Using PBEsol in the unnamed code, I vary the thickness of a film with (11-20) faces until the electron affinity of Hg2TeSe (P3m1) is 4.27 eV to within 0.04 eV. Runs are possible at 4.5, 6.7, 8.9 and 11.2 Å and at no other setting.

I started at 11.2 Å and got 4.63 eV. My starting point was already at the end of the range, and the result there was too high. That leaves only one direction to go, so the next run was 8.9 Å, which gave 4.46 eV.

The last step went the right way but not far enough, so I went further, to 6.7 Å. It gives 4.28 eV. Close enough to 4.27 eV. Search done.